### Finding a match in minimum direct gap among crystals that contain nitrogen

Among 14 crystals that contain nitrogen, I looked for one with a minimum direct gap of 1.01 eV, give or take 0.10 eV. Each candidate was calculated separately with rSCAN in GPAW. The crystal structures were relaxed beforehand with a different method, PBE.

The mean atomic mass is already known for every candidate:

```json
[
  {"candidate": "Sc3AlGa2N6 (P3m1)", "mean atomic mass (u)": 32.11},
  {"candidate": "YSc2InN4 (I-4m2)", "mean atomic mass (u)": 43.71},
  {"candidate": "ZnSiN2 (R-3m)", "mean atomic mass (u)": 30.37},
  {"candidate": "YScAlN3 (P3m1)", "mean atomic mass (u)": 33.81},
  {"candidate": "Al2GaN3 (P3m1)", "mean atomic mass (u)": 27.62},
  {"candidate": "Sc2GaN3 (P-3m1)", "mean atomic mass (u)": 33.61},
  {"candidate": "Si2N2O (Cmc2_1)", "mean atomic mass (u)": 20.04},
  {"candidate": "ZnSiN2 (R3m)", "mean atomic mass (u)": 30.37},
  {"candidate": "AlGaBN3 (P3m1)", "mean atomic mass (u)": 24.92},
  {"candidate": "ScAlN2 (P3m1)", "mean atomic mass (u)": 24.99},
  {"candidate": "GaInN2 (R-3m)", "mean atomic mass (u)": 53.14},
  {"candidate": "AlGa6InN8 (P-42m)", "mean atomic mass (u)": 42.01},
  {"candidate": "AlBN2 (R3m)", "mean atomic mass (u)": 16.45},
  {"candidate": "ScGaIn2N4 (P3m1)", "mean atomic mass (u)": 50.04}
]
```

The earlier results for crystals that contain nitrogen point to a trend: a higher mean atomic mass mostly goes along with a smaller minimum direct gap. That's what guides the choice here.

First up: YScAlN3, with a minimum direct gap of 1.97 eV. Since the result is above the target, I picked a crystal with a higher mean atomic mass, AlGa6InN8 with 42.01 u, and got 1.89 eV. That's too high, so next is a crystal with a higher mean atomic mass: ScGaIn2N4, at 50.04 u. It gives 1.16 eV. Drawing a straight line through the previous two points, the target should be near a mean atomic mass of 51.69 u. The nearest remaining candidate is GaInN2, at 53.14 u, which gives 0.95 eV. It's within the tolerance, so this is the one. Total: four runs.